Selecting crystals of space group I4/mmm by their density: a worked example

We search 11 crystals of space group I4/mmm for one with a density of 8.2 g/cm³, within 0.2 g/cm³. One candidate at a time is calculated with r2SCAN in the unnamed plane-wave code.

The table below lists the mean atomic mass of each candidate, which is already known.

```
candidate	mean atomic mass (u)
La2CuO4	58
NbNi2Si2	53
Gd2CuO4	63
ZrNi2Si2	53
AgAu2	167
Al4CuW	59
TaNi2Si2	71
YPd2Ge2	89
Li3Sb	36
Sc2InN3	41
Ca2CuCl2O2	35
```

For crystals of space group I4/mmm, earlier results give a useful rule: when the mean atomic mass is higher, the density is mostly higher too. The choice below follows this rule.

First, Sc2InN3 is calculated. The result is a density of 5.8 g/cm³. Too low. Following the rule of thumb, we pick TaNi2Si2, with a higher mean atomic mass of 71 u. The result is 9.3 g/cm³. Linear estimate: a mean atomic mass of about 62 u. Nearest candidate left: Gd2CuO4, with 63 u. Result: 8.2 g/cm³. No further crystals need to be checked, because this result is within the tolerance. This crystal is the one that was looked for.